AlBP2 (P3m1): setting the band gap by thickness of a film with (11-20) faces

Using VASP with PBEsol, we look for the thickness of a film with (11-20) faces at which the band gap of AlBP2 (P3m1) comes to 0.62 eV, to within 0.04 eV. At settings other than 3.5, 7, 10.5 and 13.9 Å, no runs can be done.

Starting at 7 Å yields 1.11 eV. That is too high, and one run does not show which way to go, so a second run follows at 3.5 Å. It gives 1.13 eV. Since the last step moved away from the target, the next run is at 13.9 Å on the other side, giving 0.38 eV. Bracketed by 7 Å and 13.9 Å, the target calls for a run at 10.5 Å, which gives 0.65 eV. The target of 0.62 eV is met within the tolerance, and the search is complete after four runs.